In this example we want to find the strain along [100] under uniaxial stress at which the density of GeSnSb2Te5 (Cm) comes to 5.880 g/cm³, within 0.004 g/cm³. We answer this with calculations using PBE in VASP 6.6.1. Only 0, +0.75, +1.5 and +2.25 % are available as settings for the runs, and any answer must be chosen from among them.

To get started, we calculate at +0.75 % and obtain 5.908 g/cm³. Because the current value is too high, we need to push it the other way. Here a basic physical fact helps: stretching a crystal usually lowers its density. Following it, we choose +2.25 % and obtain 5.848 g/cm³. The last two runs define a straight line that crosses the target at around +1.45 %. At +1.5 %, the closest setting to that, the result is 5.879 g/cm³. This is close enough to 5.880 g/cm³ to count as a match, so no further runs are needed. In total we made three runs.